Here's the question. We have 10 crystals that contain zinc. Which one has a band gap of 1.3 eV, within 0.1 eV? We calculate the band gap with HSEsol in the unnamed code, one candidate at a time. One thing to know: the crystal structures came from an earlier relaxation with PBE. Here's the mean atomic mass of each candidate. That part is known already.

| candidate | structure | mean atomic mass (u) |
|---|---|---|
| ZnGeAsP | I2_12_12_1 | 61.0 |
| ZnGeO3 | C2/m | 37.2 |
| ZnGa2O4 | spinel | 38.4 |
| Zn2Ge2AsP3 | C2 | 55.5 |
| ZnSnO3 | C2/m | 46.4 |
| MgZn2CdO4 | Amm2 | 41.4 |
| MgZnGe2O6 | R3 | 33.1 |
| Ba2ZnMoO6 | Fm-3m | 53.2 |
| ZnCdPbO4 | Pmma | 64.1 |
| ZnO | wurtzite | 40.7 |

Earlier results for crystals that contain zinc show a pattern. Those with a higher mean atomic mass mostly have a smaller band gap. We use that to pick the next candidate. Let's begin with Zn2Ge2AsP3. We get 1.6 eV. The value is too high, so we move to a higher mean atomic mass. We take ZnGeAsP (61.0 u) and get 1.3 eV. So this is the crystal we were looking for.